## Screening crystals of space group P3m1 for a given basal-plane Drude plasma energy

Among 17 crystals of space group P3m1, which reaches a basal-plane Drude plasma energy of 2.722 eV to within 0.200 eV? Calculations with the unnamed plane-wave code at the PBEsol level, one crystal at a time, decide it.

The table lists the volume per atom of each candidate, taken from earlier calculations.

```
candidate  volume per atom (Å³)
HfWC                      13.78
Nb2MoCN2                  10.48
Cu2AuSn                   16.38
Al3NiIrRu                 12.79
Al3NiCuRu                 12.63
HfWN                      13.39
Al2RhIr                   14.33
ZrHfCO                    12.12
VWCN                       9.43
VMoSiC                    11.68
Al2CuAu                   15.13
TaWC2                     13.15
AuPdSiSb                  19.16
TiNbSi                    16.76
InAgAuSn                  22.10
NiRhRu2                   12.78
TiTa2VC2                  12.66
```

For crystals of space group P3m1, earlier results mostly pair a larger volume per atom with a higher basal-plane Drude plasma energy, and this guides the search.

Starting with TaWC2, the basal-plane Drude plasma energy comes out as 3.418 eV.

Since the value is too high, we pick VMoSiC with its smaller volume per atom (11.68 Å³) and obtain 3.794 eV.

With VMoSiC, the value went the wrong way, which shows that the volume per atom is not the only factor. We go on. Since the value is too high, we pick Nb2MoCN2 with its smaller volume per atom (10.48 Å³) and obtain 2.675 eV.

This lies close enough to the target of 2.722 eV, which makes this crystal the answer.